# Adjusting the volume per atom of GeO2 (rutile) by varying the biaxial strain in the (001) plane

Which biaxial strain in the (001) plane brings the volume per atom of GeO2 (rutile) to 9.013 Å³, within 0.020 Å³, was established by successive LDA calculations with Quantum ESPRESSO 7.5. Calculations are available only at -0.8, 0, +0.8 and +1.6 %, so the search is confined to these settings.

The first calculation, at 0 %, gives 9.119 Å³. Because stretching a crystal usually gives it more volume, a result that is too high points to the side of the range where −0.8 % lies, and the run at that setting gave 9.021 Å³. This is close enough to the target of 9.013 Å³, and the search ended after two runs.